We determine the pressure at which the lattice parameter a of SiGe5 (I-4m2) reaches 3.9615 Å within 0.0040 Å, using rev-vdW-DF2 calculations in VASP. Calculations are available only at the following settings: 0, 1.5, 3 and 4.5 GPa.

An initial run at 0 GPa gives 4.0148 Å. The result so far is too high. Given that pressure usually shortens the lattice parameters, 3 GPa is chosen next and yields 3.9611 Å. The setting 3 GPa yields 3.9611 Å, which satisfies the target of 3.9615 Å. Two runs were needed.